# Target ionisation energy among films that contain cadmium

The aim is to find which of 9 films that contain cadmium has an ionisation energy of 5.2 eV, within 0.1 eV. The ionisation energy is calculated with AM05 in SIESTA, one candidate at a time. All structures had been relaxed with PBEsol before these calculations. Earlier calculations provide the band gaps below for the candidates.

```
candidate           crystal structure    film  band gap (eV)
Cd3Te2Se(100)                   I-4m2   6.8 Å          1.584
SrCaCd4Sb4(010)                  C2/m   9.4 Å          0.870
Cd2Hg2Te3Se(11-20)               P3m1  11.3 Å          1.083
CdHg2Te3(010)                    Imm2  13.8 Å          0.848
CdAs2O6(11-20)                  P-31m   9.8 Å          1.438
ZnCdSe2(11-20)                    R3m  10.3 Å          1.719
Zn2CdSeS2(100)                   Imm2   7.9 Å          2.192
CdSiCS(11-20)                    P3m1   8.3 Å          0.597
CdSnO3(11-20)                     R-3   5.5 Å          1.414
```

Among films that contain cadmium, a larger band gap has mostly gone with a higher ionisation energy in earlier results. The search uses this as a guide.

We start with CdSiCS(11-20), which gives 4.4 eV. Since the value falls short of the target, SrCaCd4Sb4(010) follows, with a larger band gap (0.870 eV) and a result of 3.8 eV. Against the rule of thumb, SrCaCd4Sb4(010) moved the result away from the target. The band gap is not all that counts, and the search goes on. To raise the result, CdAs2O6(11-20) is chosen for its larger band gap of 1.438 eV. It gives 7.4 eV. The last two results, joined by a straight line, point to a band gap of about 1.091 eV. The nearest candidate left is Cd2Hg2Te3Se(11-20) (1.083 eV), which gives 5.2 eV. With the target of 5.2 eV met within tolerance, this crystal ends the search. In total, four runs were made.